Which of 15 crystals of three elements has a volume per atom of 16.6 Å³, within 0.6 Å³? The volume per atom is calculated for one candidate at a time, with revPBE in the unnamed code. The following table gives the known mean atomic mass of each candidate.

| candidate | mean atomic mass (u) |
|---|---|
| ZnGeN2 (Pna2_1) | 41.51 |
| HfGe5N8 (Pm) | 46.69 |
| NbAl2Co (I-4m2) | 51.45 |
| TaCrC2 (P4/mmm) | 64.24 |
| ZnGeN2 (P3m1) | 41.51 |
| NbAl2Ni (I-4m2) | 51.39 |
| NbCrMo (P3m1) | 80.28 |
| LaTiO3 (cubic perovskite) | 46.95 |
| Sn2SeS (P4/mmm) | 87.11 |
| Sn2SeS (R-3m) | 87.11 |
| Lu2Ru3Si5 (Ibam) | 79.36 |
| Sn2SeS (Fd-3m) | 87.11 |
| BaBe3O4 (P-62c) | 28.55 |
| NbRuMo (P3m1) | 96.64 |
| Nb2CrSi6 (C222) | 45.15 |

A trend known from earlier results for crystals of three elements was used: a higher mean atomic mass mostly goes with a larger volume per atom.

The first candidate is LaTiO3, and its volume per atom comes out as 12.6 Å³. A crystal with a higher mean atomic mass is required, as the last value is too low. TaCrC2, whose mean atomic mass is 64.24 u, yields 10.5 Å³. Against expectation, TaCrC2 gives a value further from the target. The mean atomic mass thus does not account for everything, and further candidates are calculated. Since the value is too low, a candidate with a higher mean atomic mass is chosen. Sn2SeS (R-3m) (87.11 u) gives 27.0 Å³. The straight line through the two latest results indicates a mean atomic mass of about 72.69 u. Among those left, Lu2Ru3Si5, at 79.36 u, is nearest. It yields 16.2 Å³. The target of 16.6 Å³ is matched within the tolerance by this crystal, and the search was closed after four runs.